Which pressure gives KCl (rock salt) a density of 2.71 g/cm³, within 0.05 g/cm³? We find out by calculation with PBEsol in the unnamed plane-wave code. Only the settings -2, 0, 0.3, 0.7, 1.5, 3, 5, 7.5 and 10 GPa are open to us.

First run: at 0.7 GPa, the result is 2.11 g/cm³.

So far the value is too low. We know that pressure raises the density. The search therefore moves to 5 GPa. The result is 2.42 g/cm³.

The last two runs define a straight line. That line hits the target at roughly 9.02 GPa. The run at 10 GPa, the nearest setting, gives 2.68 g/cm³.

The result is close enough to 2.71 g/cm³. The search is complete after three runs.